### Reaching a target density in WMoN2 (P-3m1) by varying the biaxial strain in the (0001) plane

At which biaxial strain in the (0001) plane does the density of WMoN2 (P-3m1) come to 12.74 g/cm³, within 0.02 g/cm³? This is determined here by calculations with PBEsol, carried out in SIESTA 5.4.2. Runs can be performed at 0, +0.8, +1.6 and +2.4 %, and at no settings in between.

The search begins at 0 %, with a result of 12.86 g/cm³. At this point the result is too high. It is known that stretching a crystal usually lowers its density. This points the search toward +0.8 %, where the value is 12.73 g/cm³. This meets the target of 12.74 g/cm³ within the tolerance, so the search stops after two runs.